At what biaxial strain in the (001) plane does HfTiCN (P4/mmm) reach a Fermi velocity of 6.395 ×10⁵ m/s, within 0.008 ×10⁵ m/s? Calculations with PBE in FLEUR can answer that, as follows. Only the following settings can be run: -1, 0, +1 and +2 %.

The first calculation is at +2 % and yields 6.281 ×10⁵ m/s. The first run used a setting at one end of the range, and its value came out too low. That leaves only the settings on one side, so the next run uses 0 %. It gives 6.377 ×10⁵ m/s. The change was in the right direction, only too small. Continuing to −1 % gives 6.415 ×10⁵ m/s. The neighbouring settings −1 % and 0 % give results on either side of 6.395 ×10⁵ m/s, but both miss the tolerance, and there is nothing in between to try. The better of the two is 0 %, with 6.377 ×10⁵ m/s. Linear interpolation between them suggests the target would be reached at about −0.5 %.

Below is a summary of the runs discussed so far, listed in the order they were done.

```
strain (%)  mean Fermi velocity (×10⁵ m/s)
2                                    6.281
0                                    6.377
−1                                   6.415
```